### Band gap screening across crystals of space group P3m1 that contain nitrogen

Target: a band gap of 3.01 eV, within 0.08 eV, among 8 crystals of space group P3m1 that contain nitrogen. Each candidate is calculated separately with WC in FLEUR. All structures had been relaxed with PBE before these calculations. Each candidate is listed with its mean atomic mass, which is already known.

```
candidate	mean atomic mass (u)
ScAlN2	25.0
ScGaN2	35.7
ZnSiN2	30.4
AlMoN2	37.7
NbVCN	42.5
ScInN2	46.9
NbAlN2	37.0
TiMoN2	43.0
```

Trend for crystals of space group P3m1 that contain nitrogen from earlier results: higher mean atomic mass, mostly smaller band gap. The search follows this trend.

First, ZnSiN2 is calculated, giving 0.63 eV. Below target, so the next choice is ScAlN2, with a lower mean atomic mass of 25.0 u. It yields 3.03 eV. This is within the tolerance of the target, so this crystal is the one sought.